For Mn3GaN (Pm-3m), the biaxial strain in the (001) plane is sought that brings the strain normal to the plane to 1.056 %, within 0.200 %, using MACE-MPA-0 calculations in MACE. No setting other than -3, -1.5, +1.5 and +3 % can be run.

The first run, at -3 %, gives 2.043 %. The current value is too high, and a crystal that is stretched in a plane usually gets thinner across it. This points to -1.5 % as the next setting. It gives 1.002 %. This matches the target within the tolerance. The search ends here, after two runs.